Question: at which strain along the line at right angles to a shortest lattice vector under uniaxial stress does the mean nearest-neighbour distance of GaS (single layer) reach 2.3630 Å, within 0.0005 Å? Calculations with PBE in VASP answer it. Runs are possible only at 0, +1.5, +3 and +6 %.

The first run, at 0 %, gives 2.3580 Å. Because stretching a crystal usually moves its atoms apart, a value that is too low calls for a step toward +3 %. That run yields 2.3631 Å. That is within the tolerance. The search ends after two runs. The runs, interpolated, place exactly 2.3630 Å at roughly +2.94 %.